# Screening crystals that contain germanium for a target minimum direct gap

Which of 12 crystals that contain germanium has a minimum direct gap of 4.270 eV, within 0.200 eV, is determined by calculating the minimum direct gap of one candidate at a time with mBJ in VASP 6.6.1. Before these calculations, all structures were relaxed with PBEsol. The mean atomic mass of each candidate is already known and is listed below.

| candidate | mean atomic mass (u) |
|---|---|
| Cs3LiGe4 (Pnma) | 87.0 |
| SiGe (Pmma) | 50.4 |
| K2GeF6 (P-3m1) | 29.4 |
| HfZn2GeO6 (R3) | 47.8 |
| Si15Ge (Amm2) | 30.9 |
| GeSiC2 (P-4m2) | 31.2 |
| ZnGeAs2 (I-42d) | 72.0 |
| SiGe3O8 (P2) | 31.2 |
| ZrSi2GeO8 (Imm2) | 29.0 |
| LuTaGe2O6 (Fm-3m) | 59.7 |
| Ge2SnN4 (R3m) | 45.7 |
| ZrPtGe (half-Heusler) | 119.6 |

Earlier results show that for crystals that contain germanium the minimum direct gap is mostly smaller when the mean atomic mass is higher. The choice of candidates follows this trend.

Starting with Si15Ge, the calculated minimum direct gap is 1.377 eV. The result is too low. The next candidate therefore has a lower mean atomic mass: ZrSi2GeO8, at 29.0 u, which gives 4.388 eV. The result agrees with the target of 4.270 eV within the tolerance, and this crystal is therefore the one that was sought.